Our goal here is a minimum direct gap of 9.59 eV for CO2 (rutile), within 0.03 eV. We vary the pressure and calculate each setting with mTASK in VASP. The geometry comes from another method: we relax each crystal structure with r2SCAN+rVV10 before computing anything else. We can only run calculations at 0, 1, 2 and 4 GPa, so those are the settings we have to work with.

The first run, at 2 GPa, gives 9.80 eV. We're above the target, but with a single run we can't tell which direction helps. So we run at 1 GPa and get 9.95 eV. Fitting a straight line to the last two results, we land at roughly 3.4 GPa. The closest setting is 4 GPa, and there we get 9.59 eV. So 4 GPa is our answer, with 9.59 eV. It takes three runs to get there.